## Finding the strain along [100] under uniaxial stress that gives Ta10Si3Ge3 (Fmm2) a chosen mean nearest-neighbour distance

The question here is at which strain along [100] under uniaxial stress the mean nearest-neighbour distance of Ta10Si3Ge3 (Fmm2) reaches 2.619 Å, within 0.001 Å. We answer it with PBE calculations in Quantum ESPRESSO 7.5. Keep in mind that runs are possible only at -1, 0, +1 and +2 %, and at no other setting.

At 0 %, our first calculation comes out at 2.612 Å.

The result is too low. It helps to recall that stretching a crystal usually moves its atoms apart. Following that, we try +1 %, which gives 2.616 Å.

The linear estimate from the last two runs is about +1.8 %. We take +2 %, the nearest setting we have, which gives 2.619 Å.

Close enough, so no further runs are needed.

Here are all the runs described above, in the order they were made.

| strain (%) | mean nearest-neighbour distance (Å) |
|---|---|
| 0 | 2.612 |
| 1 | 2.616 |
| 2 | 2.619 |